The goal is the pressure at which FeC5O5 (C2/c) has a lattice parameter b of 6.1586 Å, to within 0.0200 Å. Each run uses r2SCAN+rVV10 in the unnamed plane-wave code. Calculations can be done for 0, 2, 4 and 6 GPa and for no other setting.

At 0 GPa, the result is 6.6089 Å. Current value: too high. Because pressure usually shortens the lattice parameters, we move to 4 GPa. Result: 6.2467 Å.

The value moved toward the target but did not reach it. A run further on, at 6 GPa, gives 6.1554 Å. The target is 6.1586 Å, and this result lies within the tolerance. We stop here.